Finding the biaxial strain in the (11-20) plane that gives Mn3Pt2W3 (P-6m2) a chosen density of states near the Fermi level

We want to find the biaxial strain in the (11-20) plane at which Mn3Pt2W3 (P-6m2) has a density of states near the Fermi level of 0.818 states/eV per atom, give or take 0.003 states/eV per atom. To get there we run LAK calculations in VASP. The crystal structures were relaxed beforehand with PBEsol, and these calculations start from those structures. Keep in mind that runs are possible only at -3, -1.5, 0, +1.5 and +3 %, and at no other setting.

A first run at 0 % gives 0.809 states/eV per atom. That falls short of the target. Since one run can't show the direction, we also try +3 %, which gives 0.829 states/eV per atom.

The linear estimate from the last two runs is about +1.3 %. We take +1.5 %, the nearest setting we have, which gives 0.816 states/eV per atom. That is within the tolerance, and the search stops after three runs.